# Searching films that contain zinc for a target surface energy

The question here is which of 11 films that contain zinc has a surface energy of 1.0 J/m², within 0.1 J/m². We calculate the surface energy for one candidate at a time, using MACE-MPA-0+D3(BJ) in MACE 0.3.16.

The table below gives the mean nearest-neighbour distance for each candidate, taken from earlier calculations.

\begin{tabular}{lrrr}
\hline
candidate & crystal structure & film & mean nearest-neighbour distance (Å) \\
\hline
ZnGeN2(11-20) & R3m & 8.0 Å & 1.86 \\
ZnO(110) & zinc blende & 6.4 Å & 1.93 \\
MgZnCdO3(11-20) & P3m1 & 5.0 Å & 1.96 \\
ZnSn2O5(001) & Cmcm & 5.1 Å & 1.99 \\
MgZnTe2(11-20) & R3m & 4.4 Å & 2.63 \\
MgZnPI(11-20) & P3m1 & 4.3 Å & 2.38 \\
ZnS(11-20) & R3m & 5.8 Å & 2.29 \\
MgZnSeS(11-20) & P3m1 & 8.1 Å & 2.37 \\
Zn4CdTeSe4(010) & Imm2 & 8.2 Å & 2.47 \\
ZnCdTe2(010) & Cm & 8.8 Å & 2.67 \\
ZnCdO2(010) & Pmc2\_1 & 18.0 Å & 2.03 \\
\hline
\end{tabular}

In films that contain zinc, as earlier results show, the surface energy mostly decreases as the mean nearest-neighbour distance becomes larger. This served as our guide in the search.

Our first candidate, ZnS(11-20), gives a surface energy of 0.7 J/m². Since the value is too low, the next choice is ZnCdO2(010), with a smaller mean nearest-neighbour distance of 2.03 Å. Its result is 1.0 J/m². This is the crystal we were looking for, so the search ends here.